The task: find the biaxial strain in the (001) plane at which Ta2Se8I (I422) has a volume per atom of 28.8 Å³, within 0.1 Å³. We use PET-OMat-S in UPET 0.3.1 for each run. Keep the available settings in mind. They are -1.6, -0.8, 0, +0.8 and +1.6 %, and nothing in between.

We start at 0 %. The result is 28.4 Å³. With the value too low, we look to what we know: stretching a crystal usually gives it more volume. This points to +0.8 %, which gives 28.8 Å³. This is close enough to the target of 28.8 Å³, and we stop after two runs.